# Which of the crystals of three elements has the minimum direct gap we are after?

The task is to find which of 12 crystals of three elements has a minimum direct gap of 0.44 eV, within 0.10 eV. We shall calculate the minimum direct gap with PBE in ABINIT 10.8.3, taking one candidate after another. The crystal structures used here had already been relaxed with PBEsol, which is a different method. The following table gives the mean atomic mass of each candidate. These values are already known.

```
candidate	structure	mean atomic mass (u)
TaSbO5	I4mm	55
BaTiO3	Amm2	47
AlGaO3	R-3	29
Au8SO3	P-42m	138
GaAl3N4	Pm	26
TaNbO5	I4mm	51
GeSn3O8	C2/m	46
Y3GaN4	Pm	49
Cs6Cl4O	R-3c	87
CdZnS2	P-6m2	60
RbAlO2	Fd-3m	36
ZnGeO2	Pmc2_1	43
```

A helpful pattern from earlier results on crystals of three elements is that a higher mean atomic mass usually comes with a smaller minimum direct gap. We follow it when choosing.

The search starts with GeSn3O8, for which we obtain 0.96 eV. We are above the target, so we go to CdZnS2, whose mean atomic mass is higher at 60 u. This gives 0.91 eV. Since the value is too high, we look for a higher mean atomic mass. Cs6Cl4O has 87 u, and its result is 2.29 eV. Against the rule of thumb, Cs6Cl4O takes us further from the target. This shows that mean atomic mass is not the only thing that matters, but we continue. Since the value is too high, we look for a higher mean atomic mass. Au8SO3 has 138 u, and its result is 0.41 eV. This is within the tolerance, so this crystal is the one we were looking for.